Problem: determine the biaxial strain in its plane that gives BiSbS3 (single layer) a band gap of 1.18 eV ± 0.01 eV. Method: HSE06@PBE, as run in GPAW. All calculations used structures previously relaxed with PBEsol. The admissible settings are 0, +0.8, +1.6 and +2.4 %, and no values between them are computed.

A first calculation at 0 % gives 1.40 eV. An extreme setting was used first, and the value it produced is above the target. Because no setting lies further out, the search proceeds inward to +1.6 %, which gives 1.25 eV. A straight line through the last two points puts the target near +2.35 %. We run at +2.4 %, the nearest available setting, and obtain 1.18 eV. Since this value is within the tolerance, no further run is needed. In total, the search took three runs.